Calculations with r2SCAN in GPAW are run on one candidate at a time to find which of 11 crystals that contain cadmium has a band gap of 0.37 eV, within 0.06 eV. Earlier calculations supply the formation energy for the candidates, tabulated here.

| candidate | structure | formation energy (eV/atom) |
|---|---|---|
| Mg2ZnCdSe4 | Cm | −1.13 |
| CdAu2GeSe4 | Amm2 | −0.16 |
| CdSb | Pbca | −0.10 |
| Zn2CdO3 | I4/mmm | −1.34 |
| Cd2TeSe | P6_3mc | −0.64 |
| CdSnSb2 | Amm2 | −0.04 |
| Cd4Ag5 | I4/mmm | −0.05 |
| MgZnCdO3 | P1 | −1.85 |
| ZnCd3Te4 | P-43m | −0.56 |
| CdSiP2 | I-42d | −0.29 |
| K4CdSb2 | R-3m | −0.56 |

Earlier results for crystals that contain cadmium show that those with a higher formation energy mostly have a smaller band gap, which guides the choice.

First comes CdSnSb2. Its band gap is 0.00 eV. As the value is below the target, CdSiP2 is chosen next for its lower formation energy of −0.29 eV/atom. It yields 1.60 eV. By a linear estimate, the target corresponds to a formation energy of about −0.10 eV/atom. Of the remaining candidates, CdSb is closest at −0.10 eV/atom. Its result is 0.36 eV. This crystal is the one sought, and the search ends.